# Finding the pressure that gives GaInSeS (P3m1) a set minimum direct gap

Search over pressure for GaInSeS (P3m1): the minimum direct gap should come to 0.71 eV within 0.01 eV. Calculations: PBE+D3(BJ), CP2K 2026.2. Calculations can be done at 0, 1, 3 and 4 GPa only.

Starting at 0 GPa, the result is 0.54 eV. With the first run at one end of the range and its value too low, there is only one direction left to search. 1 GPa comes next and yields 0.56 eV. Continuing in the same direction to 3 GPa gives 0.68 eV. The last step moved toward the target but fell short, so 4 GPa is next. It gives 0.75 eV. The search ends without a match. 3 GPa and 4 GPa are neighbours among the available settings, and their results bracket 0.71 eV without either falling within the tolerance. Closest is 3 GPa, with 0.68 eV. Linear interpolation puts the target at about 3.4 GPa.